Finding a target band gap among crystals of space group I-4

Goal: a band gap of 2.30 eV, to within 0.20 eV. The candidates are 9 crystals of space group I-4. HSE06 calculations in the unnamed code are run for one at a time. The geometry was not relaxed here. That step used PBE beforehand. The mean atomic mass of each candidate is already known:

| candidate | mean atomic mass (u) |
|---|---|
| Zn4SiGeO8 | 35.02 |
| SrZrSnPbO6 | 60.07 |
| Cu2ZnSnS4 | 54.93 |
| Mg4SiGeO8 | 23.28 |
| BPO4 | 17.63 |
| GeSn5C4 | 71.42 |
| SrZrTiPbO6 | 52.99 |
| ScPO4 | 23.32 |
| ZnCu2PbS4 | 65.99 |

Among crystals of space group I-4, a higher mean atomic mass mostly goes with a smaller band gap. Earlier results show this. We use it to pick the next candidate. The first candidate is ZnCu2PbS4. Its band gap comes out at 0.00 eV. That is too low. So a crystal with a lower mean atomic mass comes next: Cu2ZnSnS4, whose mean atomic mass is 54.93 u. It gives 1.14 eV. The value is below the target. Next is SrZrTiPbO6, with a lower mean atomic mass of 52.99 u. It gives 3.78 eV. After three runs, no match has turned up. The guiding rule, together with these results, places the wanted mean atomic mass between 52.99 u and 54.93 u. No candidate left to try lies inside that window. Of all the crystals computed, Cu2ZnSnS4 came nearest, with 1.14 eV.